Task: among 11 crystals that contain silicon, find one with a mean nearest-neighbour distance of 1.7262 Å ± 0.0300 Å. Candidates are calculated one by one with SevenNet-0 in SevenNet. Already available for all candidates is the mean atomic mass:

```
candidate           mean atomic mass (u)
MgSi2SnO6 (C2/c)                    29.5
CdSiO3 (Imm2)                       37.7
Co3NiSi8 (Cmmm)                     38.3
HfNbSi2O8 (I-4)                     38.0
ScNi2Si2 (I4/mmm)                   43.7
In6IrSi2O8 (Fm-3m)                  62.7
Si3SnO8 (R3m)                       27.6
Y2SiGeO7 (Cm)                       35.5
TiSi3C4 (P3m1)                      22.5
ZrHf2SiO8 (Pmm2)                    50.4
ZrSi4Ge5 (Imm2)                     56.7
```

The selection was guided by earlier results for crystals that contain silicon, according to which those with a higher mean atomic mass mostly have a larger mean nearest-neighbour distance. The search begins with CdSiO3, which gives 1.8746 Å. Since the result is too high, Si3SnO8 follows, its mean atomic mass being lower at 27.6 u. It gives 1.6380 Å. By the linear estimate, the mean atomic mass should be about 31.4 u. Nearest among the remaining crystals: MgSi2SnO6, 29.5 u, giving 1.7217 Å. The crystal sought is therefore this one. No further candidates were examined.